The question here is which of 12 crystals of space group R3m has a maximum zone-centre phonon frequency without LO shift of 670.59 cm⁻¹, within 20.00 cm⁻¹. We calculate the maximum zone-centre phonon frequency without LO shift for one candidate at a time with r2SCAN in the unnamed plane-wave code.

We start from the volume per atom of the candidates, which earlier calculations have already provided.

| candidate | volume per atom (Å³) |
|---|---|
| Zn2CdHgS4 | 22.51 |
| Be4CdSe2S3 | 17.50 |
| Al2In3N5 | 13.45 |
| VGa3O7 | 11.87 |
| In7Sb2As4P | 29.96 |
| AlGaIn2Sb4 | 32.12 |
| Al2PN | 15.02 |
| Zn2CdHgSe4 | 25.86 |
| YSc3GaN5 | 11.61 |
| WMoSi | 14.95 |
| Zn2CdHgTe4 | 31.91 |
| Mg2BeCd2Te5 | 32.13 |

The choice is guided by a trend seen in earlier results for crystals of space group R3m: the ones with a larger volume per atom mostly have a lower maximum zone-centre phonon frequency without LO shift.

1. The first candidate is Zn2CdHgTe4, and its maximum zone-centre phonon frequency without LO shift comes out as 183.34 cm⁻¹.
2. To bring the value up, we choose a crystal with a smaller volume per atom, namely Al2PN (15.02 Å³). The result is 657.99 cm⁻¹.

The result falls inside the tolerance, so this crystal is the one we were after.